At which pressure does the lattice parameter a of Al (fcc) come to 3.903 Å, within 0.004 Å? Calculations with r2SCAN+D4 in VASP 6.6.1 answer this. Only the settings 0, 1.5, 3, 4.5 and 6 GPa can be run.

Starting at 3 GPa, the calculation gives 3.935 Å.
Value so far: too high. Known behaviour: pressure usually shortens the lattice parameters. Next setting: 6 GPa, result 3.901 Å.
This satisfies the tolerance, so no further runs are needed. Total: two runs.
Interpolation between the runs puts exactly 3.903 Å at about 5.82 GPa.